Matching a wanted band gap within crystals that contain oxygen

Which of 15 crystals that contain oxygen has a band gap of 7.7 eV, within 0.3 eV? The band gap is calculated with GLLB-SC in GPAW 26.7.0, one candidate at a time. A separate relaxation with r2SCAN gave the crystal structures used here. For all candidates, the mean atomic mass is known in advance. It is given below.

```
candidate         structure  mean atomic mass (u)
AlGa3O6                  R3                    33
BaSrHf2O6            P4/mmm                    68
CaSn2PbO6              Pmm2                    58
Zr2SiGeO8                Cm                    34
CaSnO3                  R-3                    41
CaSnO3     cubic perovskite                    41
KAs4ClO6             P6/mmm                    39
SiO2                     P1                    20
CuRhO2                 R-3m                    50
BaTiO3     cubic perovskite                    47
K6Si2O7              P2_1/c                    27
Y3NbO7                 Cmmm                    43
BPO4                    I-4                    18
SrO2                 I4/mmm                    40
SnSiO4                 Pmma                    35
```

The choice follows a trend seen in earlier results for crystals that contain oxygen. Those with a higher mean atomic mass mostly have a smaller band gap.

For BPO4, the first candidate, the band gap is 11.9 eV.

The result is too high. We turn to a higher mean atomic mass and choose KAs4ClO6 (39 u). It yields 5.7 eV.

By a straight line through the last two results, the target needs a mean atomic mass of about 32 u. We pick AlGa3O6, whose mean atomic mass of 33 u is closest. It gives 5.8 eV.

The value falls short of the target. A lower mean atomic mass is called for. SiO2 has 20 u and gives 10.4 eV.

The last two results define a straight line. It meets the target at a mean atomic mass of about 28 u. K6Si2O7, at 27 u, is nearest among those left. It yields 7.9 eV.

This crystal meets the target of 7.7 eV. No more candidates need testing.